At which biaxial strain in the (001) plane does WMo3O12 (Pm) have a volume per atom of 12.41 Å³, within 0.01 Å³? The calculations below, done with r2SCAN+rVV10 in the unnamed plane-wave code, answer this. The setup allows runs at -2.4, -1.2, 0, +1.2 and +2.4 % and at no other settings.

The first setting is 0 %. The result is 12.32 Å³. The value so far is too low. Since stretching a crystal usually gives it more volume, the next run was +1.2 %, which gave 12.41 Å³. That is within the tolerance of the target, so the search ends here.